# Search for a target shear modulus among crystals of space group Pm

This search aims to identify, among 9 crystals of space group Pm, one whose shear modulus equals 91.4 GPa within 3.0 GPa. The shear modulus of each candidate is computed individually with PET-MAD-S 1.6 in UPET. The mean nearest-neighbour distance of each candidate is known from earlier calculations and is listed below.

```
candidate    mean nearest-neighbour distance (Å)
In3Ag3BiSb                                  2.84
Hf3Ti5Si8                                   2.50
GaIn3AsN3                                   2.15
Al4Sb2AsP                                   2.48
Si4GeSnPbC5                                 1.97
ZrV3Si4                                     2.45
Al2In2BiAs3                                 2.54
Si5Sn7                                      2.55
In2AsP                                      2.58
```

For crystals of space group Pm, the shear modulus is mostly lower where the mean nearest-neighbour distance is larger, according to earlier results. This relation informs the selection.

The first candidate is Al2In2BiAs3, with a calculated shear modulus of 27.4 GPa. Because the result lies below the target, the choice falls on a crystal with a smaller mean nearest-neighbour distance, namely GaIn3AsN3 (2.15 Å). The calculated value is 41.2 GPa. Since the value falls short of the target, the next candidate should have a smaller mean nearest-neighbour distance. The calculation for Si4GeSnPbC5, whose mean nearest-neighbour distance is 1.97 Å, gives 94.1 GPa. This crystal is therefore the one sought, and the search ends here.